## Search among crystals of space group P6_222 for a given band gap

This search covers 9 crystals of space group P6_222. The target band gap is 1.9 eV, within 0.1 eV. Candidates are calculated one after the other with LDA in VASP.

Known values of mean nearest-neighbour distance from earlier calculations are given in the table for each candidate.

| candidate | mean nearest-neighbour distance (Å) |
|---|---|
| SnO2 | 1.920 |
| MoPb2 | 2.935 |
| TaSi2 | 2.556 |
| Mg2Ni | 2.583 |
| NbSi2 | 2.562 |
| TiO2 | 1.798 |
| MoSn2 | 2.863 |
| CrSi2 | 2.444 |
| SiO2 | 1.608 |

Earlier results for crystals of space group P6_222 show a trend. Those with a larger mean nearest-neighbour distance mostly have a smaller band gap. This guides the choice of candidates. Start with TiO2. The run gives 3.4 eV. This is too high. The next choice is SnO2, whose mean nearest-neighbour distance is larger, at 1.920 Å. It gives 2.0 eV. It matches 1.9 eV within the tolerance. The search ends with this crystal.